Tuning the in-plane stress of Si6Ge9Sn (P3m1) through the biaxial strain in the (0001) plane

The question was at which biaxial strain in the (0001) plane the in-plane stress of Si6Ge9Sn (P3m1) reached −0.6 GPa, within 0.1 GPa. We answered it with CHGNet 0.3.0 calculations in the chgnet package. We could run the calculations at -2.4, -1.2, +1.2 and +2.4 % and at no other settings.

At −2.4 %, the first run gave −1.4 GPa.

More stretching needs more tensile stress. The value so far was too low, so this fixed the side to search. We ran +1.2 % and obtained 0.6 GPa.

The linear estimate from the last two runs was about −1.0 %. The nearest setting we could use was −1.2 %. There the value was −0.6 GPa.

With −0.6 GPa at −1.2 %, the target was met. In total we made three runs.